The question addressed here is which biaxial strain in the (001) plane brings the mean nearest-neighbour distance of NbMo3As4 (Pm) to 2.5314 Å, to within 0.0005 Å, and it is answered by a series of PBEsol calculations with the unnamed code. Only the settings -1, -0.5, 0, +0.5 and +1 % are admissible in the runs, which means that the search proceeds over these values alone.

At 0 %, the starting point of the search, the result is 2.5291 Å.

As the current result is too low and stretching a crystal usually moves its atoms apart, the search continues on the side this indicates, with +0.5 %. That run gives 2.5317 Å. This lies within the tolerance around the target of 2.5314 Å, so the search ends here after two runs.